Using r2SCAN+D3(BJ) in the unnamed plane-wave code, we look for the pressure at which H5C9Cl (P-1) reaches a volume per atom of 10.321 Å³, allowing a deviation of 0.100 Å³. We cannot choose the setting freely, because runs are possible only at 0, 2, 4 and 6 GPa.

The first run, at 6 GPa, gives 8.362 Å³.

As pressure lowers the volume per atom, and the present value is too low, the search moves towards 2 GPa. With this setting we obtain 9.253 Å³.

The last step went the right way but not far enough, so the next run is at 0 GPa, further on. It gives 10.268 Å³.

This agrees with the target within the tolerance, which concludes the search.

All of the runs discussed so far are collected in the following table in the order they were carried out.

```
pressure (GPa)  volume per atom (Å³)
6                              8.362
2                              9.253
0                             10.268
```